Selecting from crystals of four elements by effective hole mass

Among 11 crystals of four elements, one with an effective hole mass of 0.387 mₑ, within 0.090 mₑ, is sought. The effective hole mass is obtained with PBEsol in CP2K 2026.2, one candidate per run. Before the present calculations, each structure was relaxed with PBE.

The table lists the band gap of each candidate, taken from earlier calculations.

```
candidate    structure  band gap (eV)
Lu2TaNbO8           P2           3.67
HfSi4GeN8           Pm           2.59
Li2TiMoO6           R3           2.63
Zn4CdSeS4          R3m           0.49
Y2TaNbO8         P-4m2           1.76
ZrHfSi2O8           Pm           4.10
ScAlB2N4         P-42m           2.01
Zn8Te3Se3S2         Pm           0.30
Li2GeSeS2           Cc           1.81
LaYTa2O8            P2           3.91
Sc3Al4GaN8        R-3m           1.25
```

Earlier results for crystals of four elements show that those with a larger band gap mostly have a larger effective hole mass. This guides the choice of the next candidate.

1. The first calculation, for Lu2TaNbO8, yields an effective hole mass of 2.132 mₑ.
2. The value exceeds the target, so the search moves to a smaller band gap. Sc3Al4GaN8, at 1.25 eV, gives 0.424 mₑ.

This crystal meets the target, which ends the search.